Which of 13 crystals that contain tin has an elastic constant C12 of 162.94 GPa, within 5.00 GPa? To answer this, we calculated the elastic constant C12 of the candidates one at a time, with PBE in CP2K.

The table below lists the mean nearest-neighbour distance of the candidates, taken from calculations carried out earlier.

| candidate | structure | mean nearest-neighbour distance (Å) |
|---|---|---|
| Hf2SiSnO8 | I-4m2 | 1.849 |
| SnPb4Te5 | I4/mmm | 3.257 |
| GeSn2C | P-4m2 | 2.399 |
| WSn2 | P6_422 | 2.942 |
| SnSiO4 | I-4m2 | 1.848 |
| GeSnO4 | F-43m | 1.771 |
| LaSn3 | Cu3Au type | 3.438 |
| Sr2TiSnO6 | Fm-3m | 2.157 |
| SnPb3Te4 | P4/mmm | 3.259 |
| Si3Ge4Sn | P-43m | 2.475 |
| ZrSnO3 | cubic perovskite | 2.266 |
| MnRh2Sn | Heusler | 2.747 |
| LaIn2Sn | P4/mmm | 3.342 |

For crystals that contain tin, previous results indicate that the elastic constant C12 tends to be lower where the mean nearest-neighbour distance is larger, and the choice of the next candidate followed this trend. Our starting point was Hf2SiSnO8, for which the calculation gave 391.90 GPa. This is too high, so we turned next to a crystal with a larger mean nearest-neighbour distance, namely SnPb3Te4, whose mean nearest-neighbour distance is 3.259 Å. It gave 42.66 GPa. The last two results, joined by a straight line, suggest a mean nearest-neighbour distance of about 2.773 Å. The nearest remaining candidate is MnRh2Sn (2.747 Å), for which we found 160.17 GPa. That matches the target of 162.94 GPa, and the search was complete.